The density of MnHgS2 (Cm) as a function of biaxial strain in the (001) plane

At what biaxial strain in the (001) plane is the density of MnHgS2 (Cm) equal to 5.476 g/cm³, within 0.008 g/cm³? We settle this with MACE-MPA-0 calculations in MACE 0.3.16. In this set of calculations, runs are possible at -2.4, -1.6, -0.8 and 0 % and nowhere in between.

The first run, at 0 %, gives 5.370 g/cm³. The current value is too low. From physics, stretching a crystal usually lowers its density, so the search moves on to −0.8 %. The result is 5.420 g/cm³. Drawing a straight line through the last two results, we expect the target at about −1.70 %. At −1.6 %, the nearest setting we can use, the result is 5.473 g/cm³. This lands close enough to 5.476 g/cm³, and we stop.